Among 9 crystals of space group R3, the aim is to find one with a band gap of 1.1 eV, within 0.1 eV, by calculating the band gap with r2SCAN+rVV10 in VASP 6.6.1 for one candidate after another. All structures had first been relaxed with r2SCAN+D3(BJ). For every candidate the mean atomic mass is already known, as listed below.

| candidate | mean atomic mass (u) |
|---|---|
| VS6N2 | 30.1 |
| SnBiPS6 | 61.2 |
| Sn3Se4S2 | 81.8 |
| TiSn2Se3S3 | 68.7 |
| SbAsI6 | 119.8 |
| VP2S6 | 33.9 |
| VSb2S6 | 54.1 |
| SnPbI6 | 135.9 |
| Zn2SiGeSe6 | 70.5 |

Earlier results for crystals of space group R3 show that those with a higher mean atomic mass mostly have a larger band gap, which guides the choice among these candidates.

1. The first candidate is TiSn2Se3S3, and its band gap comes out as 0.3 eV.
2. Next, because the value is too low, comes SbAsI6, whose mean atomic mass of 119.8 u is higher. Its result is 2.1 eV.
3. By a linear estimate from the last two results, the target corresponds to a mean atomic mass of about 91.4 u. The closest remaining candidate, Sn3Se4S2 at 81.8 u, gives 1.1 eV.

The crystal thus meets the target within the tolerance, and the search ended.